### AlS (P6_3/mmc) and pressure: a step-by-step search for a wanted band gap

Here we search for the pressure that brings the band gap of AlS (P6_3/mmc) to 2.16 eV, to within 0.04 eV. Each trial is a calculation with DD-RSH-CAM in VASP. The structures used here were not relaxed with the same method but had been relaxed beforehand with HSE06+D3. Only 0, 1.5, 3 and 6 GPa are available as settings for the runs, and any answer must be chosen from among them.

We begin with a first run at 0 GPa, which gives 2.97 eV. Since the first run sat at the edge of the available settings and its value was too high, all remaining candidates lie on one side. Of these, 1.5 GPa comes next, and it gives 2.67 eV. From a linear estimate based on the latest two runs, the target should be reached at about 4.0 GPa. We choose 3 GPa as the nearest setting and obtain 2.48 eV. Using a straight line through the last two points, we estimate that the target lies at about 5.5 GPa. The run at 6 GPa, the nearest available setting, yields 2.17 eV. With 2.17 eV at 6 GPa, we have reached the target of 2.16 eV. The search took four runs.